Question: at which biaxial strain in the (001) plane does the minimum direct gap of VTl3Se4 (I-43m) reach 1.45 eV, within 0.01 eV? Calculations with PBEsol in Quantum ESPRESSO 7.5 answer it. Runs are available only at -4.5, -3, -1.5 and 0 %.

First run: −4.5 %, giving 1.31 eV. Since the first value was too low and came from an end setting, the search can only move one way. It moves to −3 %, which gives 1.39 eV. A linear estimate from the last two runs puts the target at about −1.9 %. The next run is at −1.5 %, the nearest setting. Result: 1.45 eV. That is close enough to 1.45 eV. Search done after three runs.